Using PBE in Quantum ESPRESSO, we calculate the minimum optical phonon frequency of one candidate after another from 12 crystals of space group P3m1 until one comes within 3.0 cm⁻¹ of 70.1 cm⁻¹. Each candidate's volume per atom, known from earlier work of this kind, is given in the table that follows.

| candidate | volume per atom (Å³) |
|---|---|
| LiCuCl2 | 20.352 |
| MgHgO2 | 14.991 |
| MoSi3C4 | 11.093 |
| YGaN2 | 15.133 |
| Al3As2P | 22.623 |
| YScAlN3 | 11.537 |
| Al3InN4 | 11.908 |
| GaInAsP | 25.055 |
| MgZn3O4 | 12.300 |
| LaAgSeO | 23.985 |
| MgCd2Se3 | 28.851 |
| MgZn2HgS4 | 22.510 |

For crystals of space group P3m1, previous results indicate that the minimum optical phonon frequency is mostly lower where the volume per atom is larger. The search makes use of this when choosing the next crystal.

First, MgZn2HgS4 is calculated, giving 29.5 cm⁻¹.

The result is below the target. We therefore move to a smaller volume per atom and take MgHgO2 (14.991 Å³), which gives 40.9 cm⁻¹.

That is too low, so the next candidate is a crystal with a smaller volume per atom: MoSi3C4, whose volume per atom is 11.093 Å³. It gives 115.2 cm⁻¹.

The last two results, taken on a straight line, point to a volume per atom of about 13.459 Å³. We therefore take MgZn3O4, whose volume per atom of 12.300 Å³ is nearest, and obtain 71.9 cm⁻¹.

This crystal meets the requirement, and the search is complete.